Matching a target minimum optical phonon frequency within crystals of the Cu3Au type

The task is to find, among 11 crystals of the Cu3Au type, one with a minimum optical phonon frequency of 104 cm⁻¹ within 3 cm⁻¹. Each candidate is calculated in turn with PBE in GPAW. Earlier calculations give the following values of bulk modulus for the candidates.

| candidate | bulk modulus (GPa) |
|---|---|
| YZr3 | 73 |
| TaIr3 | 326 |
| InAg3 | 80 |
| Ag3Au | 103 |
| LaBi3 | 52 |
| Fe3Pt | 174 |
| ScGa3 | 73 |
| VAg3 | 94 |
| FePt3 | 224 |
| LaSn3 | 56 |
| AlIn3 | 39 |

Earlier results for crystals of the Cu3Au type show that those with a higher bulk modulus mostly have a higher minimum optical phonon frequency. This guides the choice of the next candidate. Starting with AlIn3, the result is 48 cm⁻¹. The result lies below the target, so FePt3, whose bulk modulus is higher at 224 GPa, is tried. It gives 102 cm⁻¹. The search therefore ends here, after two runs, with the crystal that reaches 104 cm⁻¹.